Runs with HSE06 in the unnamed code are used to find a crystal with a minimum direct gap of 1.792 eV, within 0.090 eV. There are 10 crystals that contain sulfur to choose from, and they are calculated one at a time. The candidates and their known mean atomic mass are listed below.

| candidate | mean atomic mass (u) |
|---|---|
| Zn3Cd2SeS4 (I-4m2) | 62.82 |
| MgZnS2 (P3m1) | 38.45 |
| ZnCu2SiS4 (Pmn2_1) | 43.60 |
| GaCuS2 (I-42d) | 49.35 |
| Al2Ag2SeS3 (C2) | 55.61 |
| ZnAlPS (R3m) | 38.85 |
| AlGaCu2SeS3 (P1) | 49.87 |
| InAuS2 (I-42d) | 93.98 |
| CdCu2SnSe3S (Cm) | 78.40 |
| ScInS2 (P6_3/mmc) | 55.97 |

For crystals that contain sulfur, earlier results link mean atomic mass and minimum direct gap. A higher value of one mostly comes with a lower value of the other. The choice of candidates follows this.

Candidate 1 is MgZnS2, with a minimum direct gap of 3.622 eV. This is above the target. The next crystal is CdCu2SnSe3S, whose mean atomic mass of 78.40 u is higher. It gives 0.819 eV. The straight line through the last two results points to a mean atomic mass of about 64.53 u. The next candidate is Zn3Cd2SeS4, at 62.82 u. Its value is 2.285 eV. The mean atomic mass of the wanted crystal is expected between 62.82 u and 78.40 u. This follows from the results so far and the rule used in the search. No untried candidate falls between these values. The search closes after three runs. The nearest result is that of Zn3Cd2SeS4, at 2.285 eV.